**Finding a crystal with a given surface energy among films that contain tungsten**

Question: which of 10 films that contain tungsten has a surface energy of 0.7 J/m², within 0.1 J/m²? The surface energy is calculated for one candidate at a time with r2SCAN in the unnamed plane-wave code.

Mean nearest-neighbour distance of each candidate, from earlier calculations:

| candidate | crystal structure | film | mean nearest-neighbour distance (Å) |
|---|---|---|---|
| TiW(010) | Cmmm | 9.0 Å | 2.67 |
| YWO4(010) | Cmmm | 10.3 Å | 1.99 |
| Nb5W2(100) | I4/mmm | 8.0 Å | 2.70 |
| TaWMo2(010) | Cmm2 | 6.8 Å | 2.71 |
| NbWCN(11-20) | P3m1 | 4.4 Å | 2.08 |
| SrW2O6(010) | C2/m | 4.4 Å | 1.88 |
| WMo(100) | C2/m | 8.9 Å | 2.67 |
| Al5W(10-10) | P6_322 | 4.3 Å | 2.61 |
| W2MoSi4Ge2(100) | Fmm2 | 9.2 Å | 2.54 |
| NiW(110) | P4/mmm | 11.2 Å | 2.56 |

The choice of candidate relies on earlier results for films that contain tungsten, in which a larger mean nearest-neighbour distance mostly came with a higher surface energy.

The first candidate, TaWMo2(010), gives 3.1 J/m². The result is too high. The next candidate is YWO4(010), with a smaller mean nearest-neighbour distance of 1.99 Å. It gives 0.7 J/m². That matches the target within tolerance. The search ends with this crystal.